# A target minimum direct gap among crystals of space group Cm

Which of 14 crystals of space group Cm reaches a minimum direct gap of 1.789 eV, within 0.100 eV? We answer by computing candidates in turn with PBEsol in SIESTA. The geometries come from an earlier relaxation with PBE.

For guidance, the known mean atomic mass of each candidate appears below.

```
candidate   mean atomic mass (u)
ZrTi3O8                       30
Sc2TiSiO7                     25
Ga3InO6                       42
Y2TaAsO8                      47
Al3BN4                        18
Al3BAs4                       49
YInB2N4                       35
ScAl3O6                       22
Al3BP4                        27
Ga2B3P2N3                     28
Al3Ga4InN8                    37
AlBN2                         16
Mg2ZnCdO4                     36
AlGa5P6                       47
```

Previous results on crystals of space group Cm indicate that the minimum direct gap is mostly smaller where the mean atomic mass is higher. The search relies on this trend.

We compute AlGa5P6 first and obtain 1.625 eV.

The result is too low. We therefore pick a crystal with a lower mean atomic mass: Al3Ga4InN8, at 37 u. It gives 1.774 eV.

It matches 1.789 eV within the tolerance. The search ends after two runs.